The question is at which pressure the lattice parameter c of AlGa2BAs4 (Pm) reaches 7.76 Å, within 0.01 Å. We answer it with PBE calculations in GPAW 26.7.0. Only 0, 1.5, 3 and 6 GPa are possible settings for a run here.

The first calculation is at 0 GPa, and it gives 7.81 Å. We are too high at the moment. We know that pressure usually shortens the lattice parameters. That points to 3 GPa, which gives 7.72 Å. The linear estimate from the last two runs is about 1.7 GPa. The nearest setting we can use is 1.5 GPa: 7.76 Å. 1.5 GPa gives 7.76 Å, which is within range of 7.76 Å. We are done after three runs.